Using UPET at the PET-OMAD-S level, I search 12 crystals of three elements for a mean nearest-neighbour distance of 1.91 Å, with a tolerance of 0.02 Å, calculating one candidate at a time.

The mean atomic mass is already known for every candidate and is listed below.

```
candidate         mean atomic mass (u)
NbAlO4 (P-4m2)                      31
Zn3BeTe4 (P-43m)                    89
GaCdCu (Pmmm)                       82
NbWSi4 (Cmmm)                       65
Ge7Sn3C2 (Cm)                       74
Al4Sb3P (Amm2)                      63
Al2Cd3Pt3 (Pmm2)                   122
SrPbSe2 (R-3m)                     113
In5AsP4 (Cm)                        77
Pt2SiGe (Pmma)                     123
Mo2SiC (P-6m2)                      58
Ag3SBr (R32)                        87
```

In earlier results for crystals of three elements, candidates with a higher mean atomic mass mostly showed a larger mean nearest-neighbour distance. I choose the next candidate accordingly.

I start with NbWSi4, whose mean nearest-neighbour distance comes out as 2.64 Å.

Since the value is too high, the next candidate should have a lower mean atomic mass. I take NbAlO4 (31 u), which yields 1.90 Å.

This crystal matches the target of 1.91 Å within the tolerance, so it is the one I was looking for. The search took two runs.